**Searching films with (11-20) faces for one with the wanted surface energy**

The question was which of these 12 films with (11-20) faces reaches a surface energy of 2.240 J/m², give or take 0.070 J/m². I worked through them one by one with PET-OMat-S in UPET 0.3.1.

From earlier calculations, the mean nearest-neighbour distance of each candidate is already known:

| candidate | crystal structure | film | mean nearest-neighbour distance (Å) |
|---|---|---|---|
| ScGaInN3(11-20) | P3m1 | 9.5 Å | 2.0384 |
| B3AsP2(11-20) | P3m1 | 4.9 Å | 1.9422 |
| NiCu(11-20) | R-3m | 6.3 Å | 2.4180 |
| NbVC(11-20) | P3m1 | 7.5 Å | 2.0337 |
| BaPt(11-20) | NiAs type | 10.0 Å | 2.9297 |
| CaHfPN(11-20) | R3m | 7.0 Å | 2.2452 |
| CaCuP(11-20) | P6_3/mmc | 6.0 Å | 2.4663 |
| CoAuSi4(11-20) | R-3m | 3.9 Å | 2.2962 |
| TaSiC2(11-20) | R3m | 8.0 Å | 1.9125 |
| FeNiTe2(11-20) | P-3m1 | 7.8 Å | 2.5415 |
| BN(11-20) | wurtzite | 7.7 Å | 1.4990 |
| GaAlSb2(11-20) | P3m1 | 6.6 Å | 2.6726 |

From what we already know about films with (11-20) faces, a lower surface energy usually comes with a larger mean nearest-neighbour distance. That guided the next pick.

The first crystal I calculated was B3AsP2(11-20), which gave 1.679 J/m². As the last result was too low, the search moved to a smaller mean nearest-neighbour distance and took BN(11-20) (1.4990 Å), giving 2.263 J/m². So this one fits, and I did not need to look further.